# Tuning the density of MgCO3 (R-3c) by pressure

For MgCO3 (R-3c), we want the pressure at which its density equals 3.05 g/cm³ within 0.02 g/cm³. Runs with PET-MAD-S 1.6 in UPET settle this. Calculations were possible only at 0, 3, 6 and 9 GPa.

We start at 3 GPa, which gives 3.10 g/cm³. The value so far is too high. Since pressure raises the density, the next setting should lie on the side that corrects this, so we try 0 GPa, which gives 3.02 g/cm³. The settings 0 GPa and 3 GPa are neighbours, and the target of 3.05 g/cm³ lies between their results, yet neither result falls within the tolerance. The closer of the two is 0 GPa, with 3.02 g/cm³. A straight line between the two results reaches 3.05 g/cm³ at about 1.1 GPa.